### Target electron affinity for ScInO3 (C2/m): a search over thickness of a film with (100) faces

At which thickness of a film with (100) faces does the electron affinity of ScInO3 (C2/m) come to 4.256 eV, within 0.004 eV? Calculations with PBEsol, run in GPAW 26.7.0 with local orbitals, are used to settle this. The available settings are 5.7, 11.5, 17.2 and 23 Å, and runs at any other setting are not possible.

The first run, at 23 Å, gives 4.213 eV. With the starting setting at the edge of what is available and its result below the target, the search can only proceed in one direction. It moves to 17.2 Å, where the calculation returns 4.221 eV. Since the last change helped but fell short, the setting is pushed further to 5.7 Å. The result there is 4.297 eV. The runs at 5.7 Å and 17.2 Å fall on either side of the target, so 11.5 Å is tried between them, giving 4.255 eV. The result is within the tolerance, so the workflow accepts it and stops the search.